Search among 9 crystals that contain tin for a minimum direct gap of 1.4 eV, within 0.1 eV. Each minimum direct gap is calculated separately, with HSE06@PBE in GPAW. Before these calculations, the structures were relaxed with LDA.

The mean atomic mass is known for all of them. It is listed below.

```
candidate   structure  mean atomic mass (u)
TaSn2BiO6        I4/m                 72.33
SnO2           rutile                 50.24
SnO2         P4_2/mnm                 50.24
ZrSnPb2O6      P4/mmm                 72.03
SrSnS2         P2_1/c                 67.61
HfSnS3           Pnma                 78.68
Ga2Cd3SnO8         Cm                 51.67
Sr2HfSnO6        I4/m                 56.84
SnSiO4           Cmmm                 35.13
```

For crystals that contain tin, a higher mean atomic mass mostly goes with a smaller minimum direct gap. We use this to pick the next candidate.

Start with SnO2 (P4_2/mnm). Result: 3.0 eV. The last result is too high. So a crystal with a higher mean atomic mass is next: SrSnS2, with 67.61 u. It gives 1.8 eV. By a linear estimate the target lies at a mean atomic mass near 73.40 u. Among those left, TaSn2BiO6 is closest (72.33 u). Its result: 2.7 eV. With TaSn2BiO6 the result got worse, not better. So the mean atomic mass is not the whole story. The search continues. Since the result is too high, the next candidate has a higher mean atomic mass. This is HfSnS3, with 78.68 u. Its result: 1.4 eV. That is close enough to 1.4 eV. This crystal is the answer.